At what strain along [001] under uniaxial stress does ZrHfO4 (P-4m2) have a minimum direct gap of 4.749 eV, within 0.020 eV? r2SCAN runs in Quantum ESPRESSO 7.5 are used to find out. These calculations used structures already relaxed with PBEsol. Runs are possible only at -3, -2, -1 and 0 %.

Run one: 0 %, giving 4.833 eV. Already at an end of the range, the first run gave a value that is too high. That leaves settings on one side only. Next is -1 %, which gives 4.737 eV. That is within the tolerance of the target, so the search ends.